The target for Cd2Hg3Te3Se2 (Imm2) is an in-plane stress of -1.0 GPa, within 0.2 GPa. The setting to find is the biaxial strain in the (001) plane, and Stillinger-Weber calculations in LAMMPS 22 Jul 2025 are used for it. The available settings are -3, -1.5, +1.5 and +3 %, and no others.

A first run at -3 % comes out at -1.8 GPa. The value so far is too low. Since more stretching needs more tensile stress, the next setting to try is +1.5 %. It gives 0.9 GPa.

A straight line through the last two runs reaches the target at about -1.7 %. The nearest available setting is -1.5 %, which gives -0.9 GPa. This meets the target, and we stop.